Finding the biaxial strain in the (0001) plane that gives TiMoTe2Se2 (P3m1) a wanted mean nearest-neighbour distance

We want the mean nearest-neighbour distance of TiMoTe2Se2 (P3m1) to come to 2.632 Å, within 0.001 Å, by changing the biaxial strain in the (0001) plane. Calculations with r2SCAN+rVV10 in VASP show when it does. Only the settings 0, +0.8, +1.6 and +2.4 % are available for runs.

At 0 %, the first result is 2.618 Å.

Because stretching a crystal usually moves its atoms apart, a value that is too low points to +1.6 %. That run gives 2.632 Å. That is close enough to 2.632 Å, so we stop.